For B4SbAsP2 (Pmm2), the strain along [001] under uniaxial stress is sought at which the maximum zone-centre phonon frequency without LO shift equals 724.2 cm⁻¹ to within 0.7 cm⁻¹. Each run uses PBEsol in VASP 6.6.1. Calculations are available only at -1, 0, +1 and +2 %.

We start at −1 %, which gives 738.4 cm⁻¹. The value from the first run, at the end of the range, is too high. The search therefore continues on the one remaining side with +1 %, which yields 729.1 cm⁻¹. A linear estimate from the last two runs places the target near +2.1 %. The closest setting that can be run is +2 %, and it gives 724.5 cm⁻¹. This meets the target: +2 %, with 724.5 cm⁻¹.